Calculations with WC in Quantum ESPRESSO 7.5 serve to determine the strain along [111] under uniaxial stress at which CdTe (zinc blende) reaches a transverse strain of 0.293 %, within 0.030 %. The accessible settings are limited to -1, -0.5, +0.5 and +1 %, and no intermediate values can be run.

The search starts at +1 %, which gives -0.303 %. Because a crystal that is stretched in one direction usually shrinks across it, a value that is too low indicates which side to search next. The choice is +0.5 %, giving -0.147 %. From a linear estimate through the last two runs, the target lies near -0.91 %. The run at -1 %, the closest available, gives 0.297 %. This meets the target: at -1 % the result is 0.297 %, after three runs in total.